We sought which of 11 crystals that contain oxygen has a density of states near the Fermi level of 0.474 states/eV per atom, within 0.030 states/eV per atom, calculating the density of states near the Fermi level one candidate at a time with LDA in GPAW. The previously known mean atomic masses of the candidates are collected in the following table.

```
candidate,structure,mean atomic mass (u)
Mn2NiAuO4,Pmmm,53.7
AlFeBi2O6,I4/m,59.7
VO2,P4_2/mnm,27.6
La2AlRuO6,Fm-3m,50.2
Pb2SO,R-3m,115.6
Sr2NbPbO6,P4/mmm,57.1
Sr2FeCoO6,Fm-3m,38.6
Ba2TaRuO6,P4/mmm,65.3
CdCuO2,P3m1,52.0
VMnO4,Cmmm,28.3
NbSnPb2O6,P4/mmm,72.2
```

Since earlier results for crystals that contain oxygen show that a higher mean atomic mass mostly goes with a lower density of states near the Fermi level, the candidates are chosen with this in mind.

1. A first calculation for Pb2SO gives 0.024 states/eV per atom.
2. Since the result falls short of the target, we moved to a lower mean atomic mass and calculated Ba2TaRuO6 (65.3 u), obtaining 0.391 states/eV per atom.
3. On a linear estimate, the target should be met at a mean atomic mass near 53.9 u. Mn2NiAuO4, with a mean atomic mass of 53.7 u, is the nearest of the remaining crystals and gives 0.498 states/eV per atom.

The search therefore ends with this crystal, which is the one that was sought.